Adjustment of pressure to reach a set density for InBPN (P3m1)

Calculations with PBEsol in VASP were used to find at which pressure the density of InBPN (P3m1) came to 5.234 g/cm³, within 0.030 g/cm³. The runs were restricted to the following settings: 0, 4, 8 and 12 GPa.

The search began at 0 GPa, where the calculation gave 5.167 g/cm³. The result up to this point was too low. Because pressure raises the density, the setting was changed to 8 GPa. This gave 5.448 g/cm³. With the target between the values found at 0 GPa and 8 GPa, a run at 4 GPa, within that range, followed and gave 5.313 g/cm³. The search ended without a matching setting. Between 0 GPa and 4 GPa, which were adjacent, the results bracketed 5.234 g/cm³ without either lying within the tolerance. The nearest value, 5.167 g/cm³, belonged to 0 GPa. A straight line through both results crossed 5.234 g/cm³ near 1.8 GPa.